Among 13 crystals of space group I-42d that contain selenium, we look for one with a maximum zone-centre phonon frequency without LO shift of 244.2 cm⁻¹, to within 8.0 cm⁻¹. Calculations use r2SCAN in the unnamed code, one candidate per run.

Earlier calculations give the following values of mean nearest-neighbour distance for the candidates:

| candidate | mean nearest-neighbour distance (Å) |
|---|---|
| LiAlSe2 | 2.4356 |
| Zn2TeSe | 2.5120 |
| Mg2SeS | 2.4870 |
| LiGaSe2 | 2.4472 |
| TlAgSe2 | 2.6549 |
| InCuSe2 | 2.4720 |
| SnSe2 | 2.5479 |
| ScCuSe2 | 2.4737 |
| Cd2TeSe | 2.7089 |
| Zn2SeS | 2.3676 |
| AgBSe2 | 2.2299 |
| GaCuSe2 | 2.4139 |
| ScAgSe2 | 2.5947 |

We choose candidates with one rule in mind: in earlier results for crystals of space group I-42d that contain selenium, those with a larger mean nearest-neighbour distance mostly had a lower maximum zone-centre phonon frequency without LO shift.

First up is LiGaSe2, which gives 339.8 cm⁻¹.

The value is above the target. A larger mean nearest-neighbour distance is therefore sought, and SnSe2 (2.5479 Å) is calculated next, giving 242.7 cm⁻¹.

The result is close enough to 244.2 cm⁻¹, so we have found the crystal we were after.